**The Fermi velocity of CuAu (P4/mmm) as a function of biaxial strain in the (001) plane**

We seek the biaxial strain in the (001) plane for which the calculated Fermi velocity of CuAu (P4/mmm) equals 11.058 ×10⁵ m/s within 0.020 ×10⁵ m/s. All runs use PBEsol in FLEUR. Calculations are available only at the following settings: 0, +0.5, +1 and +1.5 %.

A first calculation at +0.5 % gives 10.928 ×10⁵ m/s.

The value is below the target. Since a single point gives no direction, a second run follows at 0 %. It gives 10.811 ×10⁵ m/s.

A straight line through the last two points puts the target near +1.06 %. We run at +1 %, the nearest available setting, and obtain 11.048 ×10⁵ m/s.

This is within the tolerance, so the search ends.